Screening films with (100) faces that contain selenium for a chosen ionisation energy

In this example we search 13 films with (100) faces that contain selenium for an ionisation energy of 4.827 eV, allowing 0.050 eV, and we calculate the ionisation energy of one candidate at a time with r2SCAN in VASP 6.6.1. Each candidate's band gap is already available from earlier calculations, and the table below sets these values out.

```json
[
  {"candidate": "Zn3Se2S(100)", "crystal structure": "Cmc2_1", "film": "11.7 Å", "band gap (eV)": 2.648},
  {"candidate": "GaTlSe2(100)", "crystal structure": "I4/mcm", "film": "4.0 Å", "band gap (eV)": 1.150},
  {"candidate": "Cd3TeSeS(100)", "crystal structure": "Imm2", "film": "4.4 Å", "band gap (eV)": 2.006},
  {"candidate": "Sn4PbTe4Se(100)", "crystal structure": "I4/mmm", "film": "4.4 Å", "band gap (eV)": 1.230},
  {"candidate": "Hg3Te2Se(100)", "crystal structure": "I-4m2", "film": "6.8 Å", "band gap (eV)": 0.801},
  {"candidate": "CdCu2GeSe4(100)", "crystal structure": "I-42m", "film": "8.6 Å", "band gap (eV)": 0.807},
  {"candidate": "Sn4PbSe5(100)", "crystal structure": "I4/mmm", "film": "8.5 Å", "band gap (eV)": 0.995},
  {"candidate": "In2AgAsSe2(100)", "crystal structure": "I-4m2", "film": "4.3 Å", "band gap (eV)": 0.552},
  {"candidate": "SnPb2Se3(100)", "crystal structure": "I4/mmm", "film": "8.6 Å", "band gap (eV)": 1.086},
  {"candidate": "GaIn3Te2Se2(100)", "crystal structure": "C2", "film": "4.1 Å", "band gap (eV)": 1.669},
  {"candidate": "Hg5TeSe4(100)", "crystal structure": "I-4m2", "film": "6.6 Å", "band gap (eV)": 0.775},
  {"candidate": "Cd3Se2S(100)", "crystal structure": "I-4m2", "film": "4.3 Å", "band gap (eV)": 2.287},
  {"candidate": "ZrSiSe(100)", "crystal structure": "P4/nmm", "film": "7.2 Å", "band gap (eV)": 0.201}
]
```

Within films with (100) faces that contain selenium, earlier results show that a higher ionisation energy is mostly found together with a larger band gap, and we let this guide the choice.

For the first candidate, Zn3Se2S(100), the ionisation energy comes to 6.180 eV.

As the last result is too high, we pick CdCu2GeSe4(100), whose band gap of 0.807 eV is smaller, and find 5.645 eV.

Since the result is too high, ZrSiSe(100) comes next. Its band gap of 0.201 eV is smaller. The calculation gives 4.846 eV.

Since this is within the tolerance of the target, this crystal is the one we were looking for.